To find the thickness of a film with (001) faces that brings the work function of PtRu2 (Immm) to 4.32 eV within 0.01 eV, runs with PBE in VASP 6.6.1 are made at several settings. Runs could be performed at 4.1, 8.3, 12.4 and 16.5 Å and at no other settings.

To begin with, a run at 8.3 Å gives 4.26 eV. A second run at 12.4 Å is needed, because the value is too low and one run does not reveal which way to move. It gives 4.32 eV. That result is within the tolerance, and no further runs were needed.